To find, among 13 crystals of space group P4/mmm that contain nitrogen, the one with a shear modulus of 111.85 GPa, within 5.00 GPa, I calculated the candidates one by one using PET-MAD-S 1.6 in UPET. From earlier calculations, the formation energy of each candidate is already known, as the table below shows.

```
candidate  formation energy (eV/atom)
ScBN2                         −0.0962
Al2PN                         −0.2819
ScInN2                        −1.0489
In2CN                          0.7565
InBiN2                         0.5048
Hf2CN                         −1.5826
CsCd4AsN2                      0.2071
Sn2SN                          0.4233
YSc2N3                        −2.0764
Y2GaInN4                      −0.9144
Sc2AlN3                       −1.8527
HfTiN2                        −1.9296
ZrTiN2                        −1.9086
```

In earlier results for crystals of space group P4/mmm that contain nitrogen, the ones with a higher formation energy mostly have a lower shear modulus, so I picked candidates with that in mind.

My first choice was Sc2AlN3, and its shear modulus turned out to be 176.60 GPa.

To bring the value down, the next candidate needed a higher formation energy, so I took Al2PN (−0.2819 eV/atom), which gave 112.29 GPa.

That matches 111.85 GPa, so this crystal is the one the search was after.